This search identifies, among 11 single layers, a crystal whose minimum direct gap equals 1.6 eV within 0.1 eV, calculating one candidate at a time (WC, Quantum ESPRESSO).

Previously calculated mean nearest-neighbour distances of the candidates are given below.

```
candidate  mean nearest-neighbour distance (Å)
ZrHfTiSe6                               2.5843
Al2SeS                                  2.3824
MgCl2                                   2.5074
Bi2S3                                   2.7711
GeO                                     2.0752
GaSe                                    2.4462
ScAsTeSe2                               2.7108
PbO                                     2.2279
InBiTe2Se                               2.9442
MoSe2                                   2.5185
SnO                                     2.2293
```

Among single layers, a larger mean nearest-neighbour distance has mostly gone with a smaller minimum direct gap in earlier results, and this guides the search.

First, ScAsTeSe2 is calculated: 1.3 eV. The value is too low. ZrHfTiSe6, with a smaller mean nearest-neighbour distance (2.5843 Å), gives 0.6 eV. Against the rule of thumb, the value for ZrHfTiSe6 moved away from the target. The mean nearest-neighbour distance is therefore only a partial guide, and the search proceeds. Since the value lies below the target, we turn to Al2SeS, whose mean nearest-neighbour distance is smaller at 2.3824 Å. It gives 2.6 eV. Linear estimation suggests a mean nearest-neighbour distance of about 2.4833 Å. Among those left, MgCl2 (2.5074 Å) is closest, with a result of 6.0 eV. The step to MgCl2 went the wrong way, showing that the mean nearest-neighbour distance is not all that counts. We continue. To lower the result, the next candidate has a larger mean nearest-neighbour distance: MoSe2 at 2.5185 Å, yielding 1.6 eV. The search stops here: this is the crystal sought.